Among 11 nitrogen-doped crystals, I looked for one with a maximum gap near the Fermi level of 1.71 eV, within 0.10 eV, calculating one at a time with PBEsol in GPAW 26.7.0.

I have listed the change in volume per atom for every candidate below, as known from earlier calculations.

```
candidate  crystal structure                                                               defect  change in volume (%)
Cd2SeS                   R3m                                            N-doped, cell of 28 atoms                 -3.42
Ba2SiO4                 Pnma                                            N-doped, cell of 28 atoms                  0.63
TiSi3O8                 Immm                                            N-doped, cell of 36 atoms                  0.69
SiGeO4                  P2_1                                            N-doped, cell of 24 atoms                  0.35
LaP3O9                C222_1                                            N-doped, cell of 26 atoms                  1.24
Cu2O                   Pn-3m                                            N-doped, cell of 24 atoms                 -0.50
La2O3                  P-3m1  N-doped, +1.5% biaxial strain in the (0001) plane, cell of 30 atoms                  0.50
SiGe5C6                 P31m                                            N-doped, cell of 36 atoms                  0.10
GeC                     P3m1                                            N-doped, cell of 30 atoms                 -0.10
Si6GeC5                   R3                                            N-doped, cell of 48 atoms                 -3.58
GeO2                    Pnnm     N-doped, −1% biaxial strain in the (100) plane, cell of 24 atoms                  0.59
```

Among nitrogen-doped crystals, a larger change in volume per atom has mostly gone with a larger maximum gap near the Fermi level in earlier results. That steered which candidate I picked next. N-doped Ba2SiO4 came first and gave 3.33 eV. That is too high, so the next candidate needed a smaller change in volume per atom: N-doped GeC, with -0.10 %. It gave 1.65 eV. That matches the target of 1.71 eV, so the search among the crystals ended here after two runs.